This section follows a search for the biaxial strain in the (001) plane that gives Ba2IrO4 (I4/mmm) a density of 8.198 g/cm³, within 0.020 g/cm³, the density being calculated with HSE06 in the unnamed plane-wave code. The calculations, however, can be carried out only at the settings -1, 0, +1 and +2 %, and the answer must therefore be sought among these values.

The first run, at 0 %, gives 8.314 g/cm³.

It is known that stretching a crystal usually lowers its density. With the current value too high, this fixes the side on which the search must continue, and the run with +1 % returned 8.201 g/cm³.

With this value inside the tolerance, the search comes to an end.